## Finding the strain along [111] under uniaxial stress that gives V4Ni4Si3Sn (P-43m) a target volume per atom

The volume per atom of V4Ni4Si3Sn (P-43m) depends on the strain along [111] under uniaxial stress. Which strain along [111] under uniaxial stress gives 14.459 Å³, within 0.006 Å³? MACE-MPA-0 calculations in MACE are used to find out. Runs are available only at -2.4, -1.6, -0.8 and 0 %.

Starting at 0 % gives 14.505 Å³.
The value is too high, and stretching a crystal usually gives it more volume. So −1.6 % comes next. It gives 14.421 Å³.
The last two runs, joined by a straight line, point to about −0.88 %. The closest available setting is −0.8 %, which gives 14.463 Å³.
This meets the target of 14.459 Å³. No further runs.

Runs, in the order made:

```
strain (%)  volume per atom (Å³)
0                         14.505
−1.6                      14.421
−0.8                      14.463
```